### Finding the pressure that gives Al2BN3 (P3m1) its target density

The question for Al2BN3 (P3m1) is at which pressure its density reaches 3.35 g/cm³, within 0.01 g/cm³. We are answering it with r2SCAN calculations in VASP 6.6.1. We can carry out the calculations at 0, 2, 4, 6 and 8 GPa, and at no other settings.

The first run, at 0 GPa, gives 3.29 g/cm³. So far the result is too low. Since pressure raises the density, we moved to 4 GPa next, and that gave 3.35 g/cm³. We are now within the tolerance of the target, so no further runs are needed. In total the search took two runs.